At which shear strain between [010] and [001] does the minimum direct gap of HfSnC2 (Cm) come to 1.75 eV, within 0.01 eV? We find out with PBEsol in SIESTA. Before these calculations we relax all structures with PBE. We restrict the search to the settings we can compute, which are 0, +1.5, +3 and +4.5 %.

We start at 0 %. The result is 1.86 eV. The first run used a setting at one end of the range and gave a value that is too high. Only settings on one side remain. The next run therefore uses +1.5 %, which gives 1.83 eV. A straight line through the last two runs reaches the target at about +5.5 %. The nearest available setting is +4.5 %. It gives 1.75 eV. This meets the target of 1.75 eV. The search ends.

The table below gives the runs in the sequence they were made.

```
strain (%)  minimum direct gap (eV)
0                              1.86
1.5                            1.83
4.5                            1.75
```